We seek the pressure at which the volume per atom of W2Te3Se (P-3m1) equals 22.969 Å³ to within 0.070 Å³. The calculations use SevenNet-0+D3(BJ) as implemented in SevenNet. Runs are limited to 0, 1, 2 and 4 GPa, and no intermediate settings are available.

The initial calculation at 0 GPa yields 23.433 Å³.

Physically, pressure lowers the volume per atom. As the value so far is too high, the next run was made with 1 GPa, which yields 23.005 Å³.

The result is within the tolerance of the target value, so no further runs are needed.